# Locating a target ionisation energy within a set of films with (100) faces that contain arsenic

To find a crystal among 11 films with (100) faces that contain arsenic with an ionisation energy of 4.56 eV (within 0.02 eV), candidates were calculated one after another at the PBE level using the unnamed code.

For each candidate, the table below gives the band gap obtained in earlier calculations.

| candidate | crystal structure | film | band gap (eV) |
|---|---|---|---|
| CsVAs2Te7(100) | C2 | 5.3 Å | 0.3 |
| Sr4As2O(100) | I4/mmm | 4.9 Å | 0.7 |
| Ga6Sb2AsP3(100) | C2 | 6.1 Å | 0.5 |
| In2SbAs(100) | P-4m2 | 15.9 Å | 0.2 |
| In5AsN4(100) | Imm2 | 5.5 Å | 0.4 |
| Ga3As2P(100) | Imm2 | 8.0 Å | 1.1 |
| In5AsP4(100) | Imm2 | 6.4 Å | 0.7 |
| Al9As2PN6(100) | – | 10 Å, P at the surface | 1.3 |
| Al3AsN2(100) | Imm2 | 6.6 Å | 1.8 |
| Ga2InAs3(100) | Imm2 | 4.1 Å | 1.5 |
| GaIn4As5(100) | Imm2 | 4.3 Å | 1.5 |

Since earlier results for films with (100) faces that contain arsenic show that a larger band gap mostly goes with a higher ionisation energy, the candidates are chosen with this in mind.

The first candidate is CsVAs2Te7(100), with a calculated ionisation energy of 4.71 eV. The value lies above the target, and the next candidate, In2SbAs(100), has a smaller band gap of 0.2 eV. It yields 4.56 eV. This matches the target of 4.56 eV within the tolerance, so this crystal is the one in question.